## Screening crystals that contain scandium for a chosen band gap

Which of 9 crystals that contain scandium has a band gap of 1.244 eV, within 0.100 eV? The search answers this by calculating one candidate at a time with PBE in PySCF. Atomic positions and cells were relaxed beforehand with PBEsol.

For every candidate, the mean atomic mass is already known. It is given in the table below.

| candidate | structure | mean atomic mass (u) |
|---|---|---|
| Sc2O3 | P-3m1 | 28 |
| ScMn2Sb2 | P-3m1 | 80 |
| ScBiO3 | P4mm | 60 |
| ScNi4N5 | P4/mmm | 35 |
| ScAlN2 | P3m1 | 25 |
| YScO3 | P3m1 | 36 |
| ScPtSb | half-Heusler | 121 |
| Sc2AlGaN4 | P3m1 | 30 |
| ScTaO4 | Pc | 48 |

For crystals that contain scandium, earlier results link mean atomic mass and band gap. A higher value of one mostly comes with a lower value of the other. The choice of candidates follows this.

The search starts with Sc2O3. The result is 3.467 eV.

The result is too high. So the search turns to a higher mean atomic mass. The choice is ScMn2Sb2, at 80 u. Its result is 0.000 eV.

The straight line through the last two results points to a mean atomic mass of about 61 u. The next candidate is ScBiO3, at 60 u. Its value is 1.241 eV.

The result matches the target of 1.244 eV within the tolerance. The search ends with this crystal.